# Minimum optical phonon frequency of GeN2 (Pa-3) as a function of biaxial strain in the (001) plane

For GeN2 (Pa-3), we look for the biaxial strain in the (001) plane that brings the minimum optical phonon frequency to 214.67 cm⁻¹, to within 0.40 cm⁻¹, using PBEsol calculations in the unnamed plane-wave code. Runs can be done only at 0, +0.5, +1 and +1.5 %, and at no other settings.

The search opens with a run at 0 %. The result is 217.41 cm⁻¹. Run one used an extreme setting, and its value was too high. That leaves settings on one side only, and +1 % comes next, giving 211.66 cm⁻¹.

The last two runs, joined by a straight line, suggest about +0.48 %. At +0.5 %, the nearest setting on offer, the result is 214.62 cm⁻¹. This is close enough to 214.67 cm⁻¹, and the search ends.